For SnO (Pmn2_1), I want to know at which number of layers the minimum direct gap equals 2.25 eV to within 0.03 eV. I run GPAW 26.7.0 with LDA at a series of settings to find out. For the structures I used geometries previously relaxed with rVV10. Runs are possible only at 1, 2, 3 and 4 layers, so the answer has to come from these settings.

I started at 4 layers, which gives 2.14 eV.
First run: extreme setting, value too low. Remaining settings lie on one side. Run at 2 layers gives 2.42 eV.
The runs at 2 layers and 4 layers lie on either side of the target. At 3 layers, between the two, I get 2.24 eV.
Since this is within the tolerance, no further runs were needed.